Which of 11 crystals of four elements has a formation energy of -2.681 eV/atom, within 0.100 eV/atom? Candidates are run in turn with LDA in Quantum ESPRESSO 7.5.

Candidates and their known mean atomic masses:

| candidate | structure | mean atomic mass (u) |
|---|---|---|
| NaLaTi2O6 | Pmm2 | 35 |
| Fe2CoNiB2 | Fmm2 | 42 |
| ZrHf3Pb4S12 | Pm | 92 |
| Li2NbVO6 | R-3 | 25 |
| Li5GaTeN2 | P4/mmm | 29 |
| LiAgB2S4 | I-4 | 33 |
| ZrTiCl2F2 | P-6m2 | 41 |
| ZnCd2Te2S | Imm2 | 96 |
| InCoTeSe | P3m1 | 95 |
| ScInBN3 | C2/m | 35 |
| MgZnHgTe3 | P3m1 | 112 |

Guiding rule, from earlier results for crystals of four elements: the mean atomic mass and the formation energy mostly rise together, so a higher mean atomic mass points to a higher formation energy. Fe2CoNiB2 is calculated first and gives -0.329 eV/atom. This is too high, so a crystal with a lower mean atomic mass is next: Li5GaTeN2, with 29 u. It gives -0.626 eV/atom. Since the result is above target, Li2NbVO6 is chosen for its lower mean atomic mass of 25 u. It gives -2.716 eV/atom. That matches the target of -2.681 eV/atom, so this crystal is the one sought. The search is complete after three runs.